This example searches 12 crystals of four elements for an effective electron mass of 0.77 mₑ, within 0.03 mₑ. Using Quantum ESPRESSO 7.5 with PBEsol, we calculate the candidates one by one. Each candidate's band gap has been calculated before, and the values are summarised below.

| candidate | band gap (eV) |
|---|---|
| YGa2InO6 (P-3m1) | 1.9 |
| AlGa5As4P2 (R3) | 0.8 |
| ScAlCu2O4 (P-3m1) | 1.9 |
| CsNaH2O2 (Pm) | 2.6 |
| Mg2Hg2Se3S (Fmm2) | 0.6 |
| NaAgRe2O8 (I-4) | 2.3 |
| Cs2AgBiBr6 (Fm-3m) | 1.1 |
| Na3PSe2S2 (P2_1) | 1.4 |
| Rb2Al2Sb2O7 (P-3m1) | 3.5 |
| ScAl3Ga4N8 (Pm) | 2.7 |
| Mg2TiSnO6 (R3) | 3.2 |
| Sr3HfTiO7 (I4mm) | 1.9 |

For crystals of four elements, a larger band gap has mostly gone together with a larger effective electron mass in earlier results. We use this to decide which candidate to try. First we calculate CsNaH2O2 and obtain 0.49 mₑ. As the value falls short of the target, a crystal with a larger band gap is chosen next. This is Mg2TiSnO6, at 3.2 eV, and the result is 0.79 mₑ. Since the result lies within the tolerance of the target, this is the crystal we were searching for.